# Finding the pressure at which SnS2 (Fd-3m) reaches a given lattice parameter a

The target is a lattice parameter a of 10.27 Å for SnS2 (Fd-3m), with a tolerance of 0.01 Å. The setting to be varied is the pressure. All runs use PBEsol in Quantum ESPRESSO. Calculations are available only at the following settings: 0, 1, 2 and 3 GPa.

We begin at 0 GPa. The result is 10.35 Å.
The current value is too high. We recall that pressure usually shortens the lattice parameters. This points to 2 GPa as the next setting, and the calculation gives 10.20 Å.
A straight line through the two latest results suggests about 1.1 GPa. Since 1 GPa is the nearest setting, we run there. It gives 10.27 Å.
The result is close enough to 10.27 Å. The search is complete after three runs.